The question is at which biaxial strain in the (001) plane the mean nearest-neighbour distance of Al4SnO8 (C2/m) reaches 1.830 Å, within 0.001 Å. This is answered by calculations with SevenNet-0 in SevenNet. Calculations can be carried out at -1.5, -0.75, 0, +0.75 and +1.5 % only.

At 0 %, a value of 1.838 Å is obtained.

The value so far is too high. Since stretching a crystal usually moves its atoms apart, the next run uses -0.75 %, which gives 1.833 Å.

A straight line through the last two runs reaches the target at about -1.20 %. The nearest available setting is -1.5 %, which gives 1.830 Å.

That lies within the tolerance, and no further runs were needed.